**Selection of a crystal by ionisation energy among films with (11-20) faces**

The task is to find which of 10 films with (11-20) faces has an ionisation energy of 5.384 eV, within 0.030 eV. The ionisation energy is calculated for one candidate at a time with WC in PySCF 2.15.1. Structures were taken from a prior relaxation with PBE.

Values of band gap for each candidate, from earlier calculations, are listed below.

```
candidate,crystal structure,film,band gap (eV)
AlInP2(11-20),R3m,4.0 Å,2.082
AlBAs2(11-20),–,"9 Å, As at the surface",0.382
Al5B5Sb2As8(11-20),–,"9 Å, Sb at the surface",0.380
CsKBr2(11-20),R-3m,7.4 Å,3.526
Cd2TeSe(11-20),P3m1,4.5 Å,2.292
Al2In2SbP3(11-20),–,"8 Å, Sb at the surface",1.294
Hg2TeSe(11-20),P3m1,4.6 Å,1.730
InBP2(11-20),P3m1,7.3 Å,0.573
Al5B5As8P2(11-20),–,"9 Å, P at the surface",0.340
InP(11-20),wurtzite,8.4 Å,1.416
```

Earlier results show that ionisation energies of films with (11-20) faces mostly rise with their band gaps. The choice of candidates follows this.

The first candidate is AlInP2(11-20). Its ionisation energy comes out as 6.015 eV.

The result exceeds the target. The next candidate has a smaller band gap: Al5B5As8P2(11-20) (0.340 eV), which gives 5.045 eV.

Fitting a straight line to the last two points, the target corresponds to a band gap near 0.949 eV. Al2In2SbP3(11-20), at 1.294 eV, is the nearest candidate left and yields 5.122 eV.

Since the value is below the target, Hg2TeSe(11-20) is chosen next for its larger band gap of 1.730 eV. It yields 5.348 eV.

The search ends without a match. Based on the results so far and the selection rule, the wanted crystal should have a band gap between 1.730 eV and 2.082 eV, but none of the remaining candidates falls in that range. The closest result was that of Hg2TeSe(11-20), at 5.348 eV.